For ZrTiPb2O6 (P4mm), we look for the strain along [110] under uniaxial stress that brings the minimum direct gap to 3.213 eV, allowing a tolerance of 0.005 eV. Each run is a calculation with G0W0@PBE in VASP. For the structures themselves we relied on a previous relaxation with PBEsol. We should keep in mind that runs can only be made at the following settings: -0.5, 0, +0.5 and +1 %.

At 0 %, the starting point, the result is 3.250 eV. The value is above the target. With a single point the direction is not yet known, so a second run follows at +1 %. It gives 3.185 eV. The straight line through the two most recent results crosses the target close to +0.57 %. So we run at +0.5 %, the nearest setting, and get 3.214 eV. The result is close enough to the target of 3.213 eV, and no further runs are needed.